The aim of this search is to find the pressure at which the lattice parameter a of Ti8C5 (R-3m) reaches 6.0504 Å, within 0.0060 Å. Each setting is checked by a calculation with GFN1-xTB in tblite. Calculations are limited to a fixed set of settings, namely 0, 4, 8, 12 and 16 GPa.

The first run, at 12 GPa, gives 5.9516 Å.

The value obtained so far is too low. Because pressure usually shortens the lattice parameters, the search moves to 4 GPa, which gives 6.0163 Å.

Following a straight line through the previous two runs, the target should lie near -0.2 GPa. The nearest setting that can be used is 0 GPa, and it yields 6.0519 Å.

The result is within the tolerance, so the workflow accepts it and stops the search.